For MgZnTe2 (P3m1), which biaxial strain in the (0001) plane brings the volume per atom to 30.0 Å³, give or take 0.1 Å³? We find out by running PBEsol in VASP. Only the settings -1.6, -0.8, 0, +0.8 and +1.6 % can actually be computed here.

The first run, at 0 %, gives 30.6 Å³.
The current value is too high. From physics, stretching a crystal usually gives it more volume, so the search moves on to -0.8 %. The result is 30.3 Å³.
A straight line through the last two runs reaches the target at about -1.60 %. The nearest available setting is -1.6 %, and it gives 30.0 Å³.
That is within the tolerance, so the search ends here after three runs.

The table below lists all the runs described above, in the order they were made.

| strain (%) | volume per atom (Å³) |
|---|---|
| 0 | 30.6 |
| -0.8 | 30.3 |
| -1.6 | 30.0 |